We search for the strain along [0001] under uniaxial stress that brings the mean nearest-neighbour distance of Y3Sc3InN7 (R3m) to 2.3569 Å ± 0.0010 Å. All runs use PBE in VASP. Only the settings -1.5, 0, +1.5 and +3 % can be used.

First run: 0 %, giving 2.3421 Å. The current result is too low. It is known that stretching a crystal usually moves its atoms apart. This points to +3 %, which gives 2.3572 Å.

The target is met within the tolerance, and the search is complete. The exact target of 2.3569 Å lies at about +2.94 %, by interpolation between runs.